The objective is to find, among 9 crystals of space group Pmmm that contain ruthenium, a crystal whose lattice parameter a is 2.694 Å within 0.020 Å. Each candidate is calculated separately with PET-MAD-S 1.6 in UPET 0.3.1. The table below lists the known mean atomic mass for each candidate.

```json
[
  {"candidate": "Ti2TaNbRu4", "mean atomic mass (u)": 97},
  {"candidate": "Ru3WO8", "mean atomic mass (u)": 51},
  {"candidate": "Ru3Mo", "mean atomic mass (u)": 100},
  {"candidate": "Sc2Cu3Ru3C2", "mean atomic mass (u)": 61},
  {"candidate": "PtRu3", "mean atomic mass (u)": 125},
  {"candidate": "Ti2NbRu4W", "mean atomic mass (u)": 97},
  {"candidate": "ZrHf2RuN4", "mean atomic mass (u)": 76},
  {"candidate": "Ti2NbRu4Mo", "mean atomic mass (u)": 86},
  {"candidate": "Al3NiRu2", "mean atomic mass (u)": 57}
]
```

Within crystals of space group Pmmm that contain ruthenium, earlier results show a smaller lattice parameter a for most of those with a higher mean atomic mass. This serves as a guide in choosing among the candidates.

Starting with Ti2NbRu4Mo, the calculation yields a lattice parameter a of 3.042 Å.

To lower the result, the next crystal has a higher mean atomic mass: Ru3Mo, at 100 u. Its calculation gives 2.724 Å.

The result lies above the target, so PtRu3 is taken next because of its higher mean atomic mass of 125 u. It gives 2.689 Å.

The search is therefore complete, with this crystal as the result after three runs.